Screening crystals that contain palladium by shear modulus

The task: find one of 9 crystals that contain palladium whose shear modulus is 66.25 GPa, within 3.00 GPa. We calculate candidates one by one with MACE-MPA-0 in MACE.

For each candidate, earlier calculations provide the volume per atom. We list these values below.

| candidate | structure | volume per atom (Å³) |
|---|---|---|
| Cd3Pd | Cu3Au type | 19.303 |
| PdSeS | P2_13 | 19.003 |
| InAuPd2Sn | P3m1 | 20.048 |
| Pd8Mo | I4/mmm | 15.359 |
| Fe2CoNi4Pd | P4/mmm | 11.851 |
| Fe3Pd | Immm | 12.985 |
| AuPdSn6Bi2 | C2 | 26.599 |
| Ni3Pd | R-3m | 12.220 |
| AlPd3 | Cu3Au type | 15.046 |

The choice follows a trend from earlier results for crystals that contain palladium: a larger volume per atom mostly comes with a lower shear modulus.

First we calculate Fe2CoNi4Pd. We get 90.27 GPa. The result lies above the target. The next candidate needs a larger volume per atom. We take Pd8Mo (15.359 Å³) and get 66.32 GPa. This crystal meets the target. No further calculation is needed.